Finding the strain along [001] under uniaxial stress at which ZrMoC2 (P4/mmm) reaches a wanted volume per atom

At which strain along [001] under uniaxial stress does the volume per atom of ZrMoC2 (P4/mmm) reach 11.369 Å³, within 0.008 Å³? We answer this with PET-OMAD-S calculations in UPET 0.3.1. Runs can be performed at 0, +0.75, +1.5 and +2.25 %, but not at any intermediate setting.

At 0 %, the first result is 11.312 Å³. The result so far is too low. Since stretching a crystal usually gives it more volume, we move to +1.5 %, which gives 11.421 Å³. A straight line through the last two runs reaches the target at about +0.78 %. The nearest available setting, +0.75 %, gives 11.368 Å³. This matches the target of 11.369 Å³ within the tolerance, so the search ends.